Using PBEsol in VASP 6.6.1, we determine the biaxial strain in the (0001) plane at which Ga3AsP2 (P3m1) attains a lattice thermal conductivity at 300 K of 38.6 W/(m K), to within 0.2 W/(m K). We compute this quantity only at -2.25, -1.5, -0.75 and 0 %.

A first calculation at 0 % gives 38.2 W/(m K). Because the first run sits at an extreme setting and its value falls short of the target, every remaining candidate lies on one side. The next run uses -1.5 % and yields 40.2 W/(m K). Since the results at -1.5 % and 0 % bracket the target, we choose -0.75 %, between them, and obtain 39.4 W/(m K). No setting meets the tolerance. The target of 38.6 W/(m K) lies between the results for the neighbouring settings -0.75 % and 0 %, but neither falls close enough. The closest is 0 %, with 38.2 W/(m K), and a straight line between the two results reaches the target at about -0.25 %.

The runs appear below in the sequence in which we performed them.

| strain (%) | lattice thermal conductivity at 300 K (W/(m K)) |
|---|---|
| 0 | 38.2 |
| -1.5 | 40.2 |
| -0.75 | 39.4 |